### Search among crystals that contain bismuth for a given band gap

Among 14 crystals that contain bismuth, a crystal with a band gap of 1.90 eV, within 0.10 eV, was sought. Candidates were calculated one after another with r2SCAN+rVV10 in the unnamed plane-wave code. Earlier calculations had already given the mean nearest-neighbour distance of every candidate. These values were as follows.

| candidate | structure | mean nearest-neighbour distance (Å) |
|---|---|---|
| GeBiSbS4 | R3m | 2.671 |
| PdBi2 | I4/mmm | 2.959 |
| In4Ag3Bi | Pm | 2.862 |
| TaSn2BiO6 | Pmm2 | 2.052 |
| KZr2BiO6 | I-42m | 2.192 |
| LiBiTeO6 | Imma | 2.004 |
| Bi2Sb2Te3S3 | Pm | 2.781 |
| YBiSeO2 | Cmcm | 2.459 |
| BaBiClO2 | Cmcm | 2.497 |
| Ba2TaBiO6 | R-3 | 2.171 |
| AgAuSn6Bi2 | C2 | 2.899 |
| Ga3BiTe2Se4 | Cm | 2.522 |
| GeBi2Se4 | R3m | 2.813 |
| Bi3Se4 | R-3m | 2.905 |

Since earlier results for crystals that contain bismuth had mostly paired a larger mean nearest-neighbour distance with a smaller band gap, this relation was used to pick the next candidate.

1. The first candidate was Bi3Se4, with a band gap of 0.00 eV.
2. A result that low called for a smaller mean nearest-neighbour distance. The next candidate, YBiSeO2, with a mean nearest-neighbour distance of 2.459 Å, gave 1.94 eV.

This crystal met the tolerance, and the search stopped after two runs.